The aim is to find the share of Ni replaced by Pd at which the transverse speed of sound of ScNiSb (half-Heusler) reaches 2.66 km/s within 0.03 km/s. Each run uses PBEsol in VASP. Only the settings 0, 25, 50, 75 and 100 % are available for calculation.

The search starts at 75 %, which gives 2.79 km/s.

This value is too high. One run does not show which way to move, so a second run is made at 25 %. It gives 3.07 km/s.

Drawing a straight line through the last two runs gives about 98 %. At 100 %, the nearest available setting, the result is 2.65 km/s.

This is within the tolerance. The search is complete.